Picking one of the crystals that contain selenium by its elastic constant C12

Among 9 crystals that contain selenium, which one has an elastic constant C12 close to 45 GPa? We accept anything within 1 GPa. Each run is a Stillinger-Weber calculation in LAMMPS.

Earlier calculations already give the volume per atom for each candidate. The table shows them.

| candidate | structure | volume per atom (Å³) |
|---|---|---|
| Hg4Te3Se | P3m1 | 32.2 |
| Zn3CdSe4 | P3m1 | 23.9 |
| Zn5Te3Se2 | I-4m2 | 26.2 |
| Zn4TeSeS2 | P-4m2 | 23.0 |
| CdHg4Te4Se | I-4 | 32.6 |
| Zn3HgSeS3 | R3m | 21.9 |
| Cd5HgTeSe5 | P3m1 | 28.7 |
| Cd2Hg3Te2Se3 | R3m | 30.2 |
| Zn5Te2SeS2 | R3m | 23.9 |

Earlier results give us a hint for crystals that contain selenium. Those with a larger volume per atom mostly have a lower elastic constant C12. We let this guide the choice.

The search begins with Hg4Te3Se. Its elastic constant C12 is 35 GPa. Below target. We go to Cd2Hg3Te2Se3, with its smaller volume per atom of 30.2 Å³, and get 34 GPa. The result for Cd2Hg3Te2Se3 moved away from the target. That goes against the rule of thumb. So the volume per atom is not all that matters. We fell short. So we pick Cd5HgTeSe5, which has a smaller volume per atom of 28.7 Å³. The result is 34 GPa. The value is below the target. Next comes a crystal with a smaller volume per atom: Zn5Te3Se2, at 26.2 Å³. Its result is 45 GPa. That is close enough to the target. This crystal is the one, and it took four runs to find.